## BN (P6_3/mmc): the share of B replaced by Ga that gives the wanted gap between filled and empty levels

The aim is a gap between filled and empty levels of 2.603 eV for BN (P6_3/mmc), within 0.100 eV. The share of B replaced by Ga required is searched for with r2SCAN+rVV10 in VASP. No settings other than 0, 3.12, 5.56 and 12.5 % were considered in the runs.

A first run at 3.12 % gives 4.343 eV.

Too high a value is obtained, so a second run is made at 12.5 % to establish the direction. The result is 2.641 eV.

This result lies within the tolerance, so no further runs are made.